We ask what biaxial strain in the (001) plane brings the volume per atom of LuAl8Cu4 (I4/mmm) to 14.74 Å³, allowing a deviation of 0.02 Å³. The answer is sought through calculations with r2SCAN in GPAW. It should be kept in mind that the available settings are restricted to -0.5, 0, +0.5 and +1 %, and no calculation can be performed between or beyond them.

We begin at 0 %, where the calculation gives 14.84 Å³. It is known that stretching a crystal usually gives it more volume. With the current value too high, this fixes the side on which the search must continue, and the run with -0.5 % returned 14.73 Å³. This meets the target 14.74 Å³ within the tolerance, which concludes the search after two runs.